# Screening crystals of space group Pc for a target band gap

The search covers 10 crystals of space group Pc for a band gap of 5.37 eV, within 0.10 eV. Each candidate is run separately with GLLB-SC in GPAW. All crystal structures had been relaxed with another method, PBE, before these runs.

The mean atomic mass of each candidate is already known:

\begin{tabular}{lr}
\hline
candidate & mean atomic mass (u) \\
\hline
Zn2SiSnN4 & 41.70 \\
Ga3AlN4 & 36.52 \\
MgZnSi2N4 & 25.24 \\
Zn2GeSnN4 & 47.27 \\
HfTiO4 & 48.39 \\
AlGaIn2P4 & 56.28 \\
YGa3N4 & 44.26 \\
Mg2GeSnN4 & 37.00 \\
Ga3InN4 & 47.50 \\
ZrTiO4 & 33.85 \\
\hline
\end{tabular}

For crystals of space group Pc, earlier results suggest that the band gap is mostly smaller where the mean atomic mass is higher, so the choice follows the mean atomic mass.

1. The search starts with Ga3InN4, which gives 1.89 eV.
2. The result is too low. Next comes MgZnSi2N4, whose mean atomic mass is lower (25.24 u). It gives 5.31 eV.

MgZnSi2N4 gives 5.31 eV and meets the target, after two runs.